Finding the strain along [001] under uniaxial stress that gives GeSnO4 (I-4m2) a target minimum optical phonon frequency

At what strain along [001] under uniaxial stress does GeSnO4 (I-4m2) reach a minimum optical phonon frequency of 138.9 cm⁻¹, to within 0.8 cm⁻¹? To find out, we run PBE calculations in VASP at several settings. The settings available for a run are -1.2, 0, +1.2 and +2.4 %, and nothing in between.

Running at 0 % first, we obtain 128.7 cm⁻¹. Since the result falls short and a single run shows no direction, we check +1.2 % as well. There the value is 134.4 cm⁻¹. The last two results, joined by a straight line, point to about +2.1 %. Running at the nearest available setting, +2.4 %, gives 139.0 cm⁻¹. Since the value is within the tolerance, the workflow stops at this point.